**Searching among crystals that contain scandium for a given formation energy**

We search 15 crystals that contain scandium for a formation energy of -2.2068 eV/atom, allowing a deviation of 0.1000 eV/atom. The calculations, one candidate at a time, use PBE in CP2K. For every candidate the mean nearest-neighbour distance is known from earlier calculations, and the table below summarises these values.

```
candidate,structure,mean nearest-neighbour distance (Å)
ScAlAs2,R-3m,2.675
Lu2ScAlO6,P4/mmm,2.035
La2ScAlO6,P4/mmm,2.091
Sc3PbB,Pm-3m,2.535
Sc2GaInN4,Pmm2,2.211
Sc2AlGa2N5,I-4m2,2.000
ScInO3,cubic perovskite,2.200
ScNbInC,P6_3mc,2.435
Sc3BBi,Pm-3m,2.537
ScGaO3,R3m,2.048
ScAlCu2O4,P2/m,1.907
LaScAl2O6,P4/mmm,2.000
ScS,rock salt,2.602
Y2ScAlN4,P-42m,2.071
NaY2ScS4,C2/m,2.699
```

The choice of candidates is guided by earlier results for crystals that contain scandium, in which a larger mean nearest-neighbour distance mostly comes with a higher formation energy. As a first candidate we take ScNbInC, which gives -0.5976 eV/atom. Because the value is above the target, we look for a smaller mean nearest-neighbour distance and take Sc2AlGa2N5 (2.000 Å). Its result is -1.0849 eV/atom. Since we are above the target, the next candidate should have a smaller mean nearest-neighbour distance. We choose ScAlCu2O4, whose mean nearest-neighbour distance is 1.907 Å, and get -2.1608 eV/atom. This is the crystal we wanted, found after three runs.